To find the biaxial strain in the (100) plane at which TaInSe2S2 (Pm) has a band gap of 0.32 eV (within 0.01 eV), I ran r2SCAN+rVV10 calculations in VASP. Before these calculations, the structures had been relaxed with PBE+D3(BJ). Only -0.5, 0, +0.5 and +1 % are available as settings for the runs.

Starting at 0 %, the result is 0.25 eV. The value is below the target. With a single point the direction is unknown, so I tried -0.5 % next, which gives 0.17 eV. Linearly, the last two runs point to about +0.44 %. The nearest setting is +0.5 %, and the calculation there gives 0.32 eV. The search ends at +0.5 %, where the value of 0.32 eV meets the target. It needed three runs.